# Tuning the mean nearest-neighbour distance of SiC (zinc blende) through the strain along [001] under uniaxial stress

For SiC (zinc blende), we look for the strain along [001] under uniaxial stress that brings the mean nearest-neighbour distance to 1.9014 Å, allowing a deviation of 0.0005 Å, and we do so by running PBEsol calculations in SIESTA. Here the choice is limited: a run can be performed at -1, 0, +1 and +2 %, and at no other setting.

We begin at -1 %, where the calculation yields 1.8918 Å. So far the result is too low. Physics tells us that stretching a crystal usually moves its atoms apart, and following that hint we move to +1 %, where the value comes out at 1.8980 Å. By a linear estimate from the last two runs, the target should lie at about +2.1 %. The run at +2 %, the nearest setting available, gives 1.9014 Å. Since this is within the tolerance of the target, the search ends at this point.